## Adjusting the mean nearest-neighbour distance of GeSe (single layer) by varying the share of Se replaced by Te

At which share of Se replaced by Te does the mean nearest-neighbour distance of GeSe (single layer) reach 2.661 Å, within 0.010 Å? This is answered by calculations with PBE in GPAW. Calculations are available only at the following settings: 0, 25, 50, 75 and 100 %.

Starting at 0 %, the result is 2.530 Å. The starting setting was the most extreme one available, and the value it produced was too low. It follows that the answer must lie among the settings on one side only. The next step therefore takes 50 %, with the result 2.614 Å.

A linear estimate from the last two points puts the target near 78 %, so the run is made at 75 %, the closest setting available, and gives 2.656 Å. The result lies close enough to the target of 2.661 Å, and the search stops after three runs.